**TiAl (P4/mmm): the strain along [110] under uniaxial stress for a given mean nearest-neighbour distance**

At which strain along [110] under uniaxial stress does the mean nearest-neighbour distance of TiAl (P4/mmm) reach 2.8060 Å, within 0.0020 Å? Calculations with r2SCAN in the unnamed plane-wave code answer this. The available settings are limited to -1, 0, +1 and +2 %.

The search starts at -1 %. The result is 2.8004 Å. So far the value is too low. It is known that stretching a crystal usually moves its atoms apart. This points to +1 % as the next setting. The result is 2.8201 Å. The linear estimate from the last two runs is about -0.4 %. The next run uses the nearest available setting, 0 %, and gives 2.8101 Å. Neither -1 % nor 0 % gives a result within the tolerance. They are neighbours, and 2.8060 Å lies between their results. The nearest is 0 %, with 2.8101 Å. A straight line between the two reaches the target at about -0.4 %.